Search among 11 crystals of three elements for a volume per atom of 10.8 Å³, within 0.6 Å³. Each candidate is calculated separately with PBE+U, using VASP.

The table below gives the known mean atomic mass of each candidate.

<table>
<tr><th>candidate</th><th>mean atomic mass (u)</th></tr>
<tr><td>Rb3CrF6 (Fm-3m)</td><td>42.2</td></tr>
<tr><td>Gd5Ge2Sb2 (Cmce)</td><td>130.6</td></tr>
<tr><td>EuHfCu7 (C2/m)</td><td>86.1</td></tr>
<tr><td>Rb4Ni2O5 (P2_1/c)</td><td>49.0</td></tr>
<tr><td>Mn4CdO8 (R-3m)</td><td>35.4</td></tr>
<tr><td>Na5GdO4 (Pmmn)</td><td>33.6</td></tr>
<tr><td>Rb3VF8 (P6_3mc)</td><td>38.3</td></tr>
<tr><td>InCoO2 (P4_12_12)</td><td>51.4</td></tr>
<tr><td>Li3VF6 (P2_1/c)</td><td>18.6</td></tr>
<tr><td>YVO3 (Pnma)</td><td>37.6</td></tr>
<tr><td>Rb2EuIn7 (Cmcm)</td><td>112.7</td></tr>
</table>

In earlier results for crystals of three elements, the mean atomic mass and the volume per atom mostly rise together: a higher mean atomic mass, a larger volume per atom. This trend guides the search among the candidates.

YVO3 is calculated first and gives 11.6 Å³. Too high. Next is a crystal with a lower mean atomic mass, namely Na5GdO4 (33.6 u), which gives 16.9 Å³. The rule of thumb fails for Na5GdO4, whose result moved away from the target. So the mean atomic mass is not sufficient as a guide, and the search proceeds. To lower the result, Li3VF6 is taken next, with a lower mean atomic mass of 18.6 u. It gives 10.6 Å³. This is the crystal that was looked for. The search took three runs.